# Finding the share of In replaced by Al that gives GaIn4P5 (R3m) a desired lattice parameter b

The question here is at which share of In replaced by Al the lattice parameter b of GaIn4P5 (R3m) reaches 4.15 Å, within 0.01 Å. Calculations with PBE in the unnamed plane-wave code are used to answer it. Calculations are available only at the following settings: 0, 25, 50, 87.5 and 100 %.

Starting at 50 %, the result is 4.02 Å. Since the result is too low and one point says nothing about the trend, we add a run at 0 %. It gives 4.15 Å. Since this agrees with 4.15 Å within the tolerance, the search is complete after two runs.